## Picking, from point defects in crystals that contain oxygen, a crystal with a chosen defect formation energy

Among 11 point defects in crystals that contain oxygen, we search for one with a defect formation energy of 10.2 eV within 0.6 eV, calculating each candidate separately with r2SCAN in the unnamed code. For each candidate, the outward shift of the neighbours from earlier calculations is listed here.

| candidate | crystal structure | defect | mean outward shift of neighbours (Å) |
|---|---|---|---|
| Ba2ZrSnO6 | P4/mmm | Ba vacancy, cell of 29 atoms | 0.1 |
| Li3AlGa2O6 | Cm | O vacancy (site 3 of 4), cell of 35 atoms | 0.0 |
| Ba2TiRuO6 | P4/mmm | O vacancy (next to 2 Ru), cell of 39 atoms | 0.0 |
| LuScB2O6 | R-3 | Lu vacancy, cell of 39 atoms | 0.1 |
| Ba2NbGaO6 | P4/mmm | Ba vacancy, cell of 29 atoms | 0.0 |
| ThZrTiO6 | Cm | Th vacancy, cell of 35 atoms | 0.2 |
| K2TaNbO6 | Cm | O vacancy (site 4 of 4), cell of 29 atoms | 0.1 |
| SiGeO4 | I4_1md | Si-on-Ge antisite, cell of 48 atoms | -0.1 |
| CdSbO3 | R3 | Cd vacancy (site 2 of 2), cell of 29 atoms | 0.2 |
| Pb2TeO5 | C2/m | Te-on-Pb antisite (site 2 of 2), cell of 32 atoms | -0.1 |
| Ba3Sn2PbO9 | P-3m1 | Ba vacancy (site 2 of 2), cell of 29 atoms | 0.1 |

Among point defects in crystals that contain oxygen, earlier results show that the defect formation energy is mostly higher where the outward shift of the neighbours is larger. This rule guides the search.

Starting with the Si-on-Ge antisite in SiGeO4, the calculation gives a defect formation energy of -3.1 eV. As the value falls short of the target, the next candidate should have a larger outward shift of the neighbours. This is the Ba vacancy in Ba2ZrSnO6, at 0.1 Å, which gives 9.9 eV. This is the crystal we were looking for, so the search ends.